Identifying one of the crystals of four elements with a specified effective hole mass

Target for this search: an effective hole mass of 1.96 mₑ, within 0.07 mₑ, among 11 crystals of four elements. The candidates are calculated one by one with LDA in SIESTA. The geometries were not relaxed in these calculations but taken from an earlier relaxation with PBEsol.

The band gap of each candidate is known from earlier calculations and is listed below.

```json
[
  {"candidate": "Na2Cd3Se2S2 (Cmm2)", "band gap (eV)": 0.979},
  {"candidate": "GaAsP2Se6 (P2_1)", "band gap (eV)": 0.491},
  {"candidate": "HfSnPb2O6 (P4mm)", "band gap (eV)": 2.287},
  {"candidate": "ZrSnPb2O6 (P4mm)", "band gap (eV)": 2.221},
  {"candidate": "Cs2Sn2BrCl5 (Cmmm)", "band gap (eV)": 0.460},
  {"candidate": "Hf2SiGeO8 (P-4m2)", "band gap (eV)": 2.567},
  {"candidate": "NaLiNb2O6 (R3m)", "band gap (eV)": 2.372},
  {"candidate": "MgCd3Te2Se2 (P3m1)", "band gap (eV)": 0.343},
  {"candidate": "TaPb2PO6 (Amm2)", "band gap (eV)": 0.514},
  {"candidate": "ZrTiPb2O6 (I4mm)", "band gap (eV)": 2.137},
  {"candidate": "Ba2CaSn3O9 (Cmmm)", "band gap (eV)": 0.759}
]
```

Earlier results for crystals of four elements show that those with a larger band gap mostly have a larger effective hole mass. This trend guides the choice of candidates here.

First, ZrTiPb2O6 was calculated, giving 0.50 mₑ. The value lies below the target. The next calculation was for Hf2SiGeO8, which has a larger band gap (2.567 eV), and the result was 3.44 mₑ. The straight line through the two latest results met the target at a band gap of about 2.351 eV, and NaLiNb2O6, at 2.372 eV, was the nearest candidate left. It gave 1.56 mₑ. The search ends here without a match. On the results so far and the rule that guided the search, the wanted crystal should have a band gap between 2.372 eV and 2.567 eV, yet none of the untried candidates falls in that range. The closest result was that of NaLiNb2O6, at 1.56 mₑ.